We want the distance to the site's neighbours of NiSi (Pnma) to come to 2.652 Å, give or take 0.010 Å, and we look for the share of Ni replaced by Au that does this. Each run is a SevenNet-l3i5 calculation in SevenNet 0.13.0. Keep in mind that runs are possible only at 0, 6.25, 12.5 and 25 %.

We begin with 6.25 %, which gives 2.631 Å.

We are below the target and need a second point to find the direction. At 0 % the result is 2.489 Å.

The direction was wrong, so we go to the other side, to 25 %, and get 2.684 Å.

The target lies between the results at 6.25 % and 25 %, so we try 12.5 %, which lies between them. It gives 2.656 Å.

With this, we are within the tolerance of the target, and no further runs are needed.

By interpolation, the setting for exactly 2.652 Å is about 11.50 %.